Among 14 sheets that contain iodine, a crystal with an ionisation energy of 6.67 eV, within 0.04 eV, is sought. Each ionisation energy comes from an HSE06@PBE calculation in GPAW 26.7.0, done one candidate after another. Structures used here come from an earlier relaxation with PBE+D3(BJ).

From earlier calculations, the band gap is known for every candidate:

```
candidate          form  band gap (eV)
LiIO4          2 layers          4.012
CdGeI4         2 layers          2.607
CdI2           2 layers          3.208
Li4I2O     single layer          5.441
MgZnI4         2 layers          2.863
MgHgI4         2 layers          2.708
YBiI6      single layer          3.937
YIO        single layer          4.681
NbIBrO         2 layers          1.605
PbI2           3 layers          2.964
LaYI2O2    single layer          4.776
InAgI4         2 layers          1.443
BiSbS2I2       2 layers          2.295
LaIO       single layer          5.343
```

Earlier results for sheets that contain iodine show that those with a larger band gap mostly have a higher ionisation energy, and this guides the choice. For the first candidate, MgZnI4, the result is 6.73 eV. MgHgI4 follows, as its band gap of 2.708 eV is smaller and the last result was too high. The result is 6.75 eV. Contrary to the rule of thumb, the value for MgHgI4 is further from the target, so more than band gap matters. The search proceeds. BiSbS2I2 follows, as its band gap of 2.295 eV is smaller and the last result was too high. The result is 6.67 eV. This matches the target of 6.67 eV within the tolerance, and after three runs the crystal sought has been found.